Using the unnamed code with HSE12s, we calculate the maximum zone-centre phonon frequency without LO shift of 11 crystals of two elements one at a time until one comes within 30 cm⁻¹ of 161 cm⁻¹.

Below we list the mean atomic mass, which is already available for all candidates.

```
candidate   structure  mean atomic mass (u)
NiGe             Pnma                  65.7
BaSn2       CdI2 type                 124.9
VO2          P4_2/mnm                  27.6
GeO2           rutile                  34.9
VO2            rutile                  27.6
CoW         CsCl type                 121.4
MoP2           Cmc2_1                  52.6
Ti2N         I4_1/amd                  36.6
BaGa2          P6/mmm                  92.3
RuO2           rutile                  44.4
FeNi3      Cu3Au type                  58.0
```

Earlier work on crystals of two elements suggests a helpful rule for them: where the mean atomic mass is higher, the maximum zone-centre phonon frequency without LO shift is mostly lower. This guides the choice.

1. The first candidate is VO2 (P4_2/mnm), with a maximum zone-centre phonon frequency without LO shift of 846 cm⁻¹.
2. Since the result is above the target, the next candidate should have a higher mean atomic mass. We pick BaSn2 (124.9 u), which gives 161 cm⁻¹.

So this crystal is the one sought, found in two runs.